At which biaxial strain in the (0001) plane does the minimum direct gap of SiO2 (P3_221) come to 6.013 eV, within 0.008 eV? We answered this with PBE calculations in Quantum ESPRESSO 7.5. Only -2, -1, 0, +1 and +2 % are available as settings for the runs.

The first run, at -2 %, gives 6.073 eV.

The result of the first run was too high. That run used a setting at the end of the range, so only one side was left to search. With -1 %, the value was 6.036 eV.

The linear estimate is -0.4 %. The nearest setting we can use is 0 %. It gives 5.998 eV.

The search ended without a setting that meets the tolerance. The results for the neighbouring settings -1 % and 0 % bracket the target of 6.013 eV, yet both miss it. 0 % comes closest, at 5.998 eV. A linear fit between the two points crosses the target at about -0.4 %.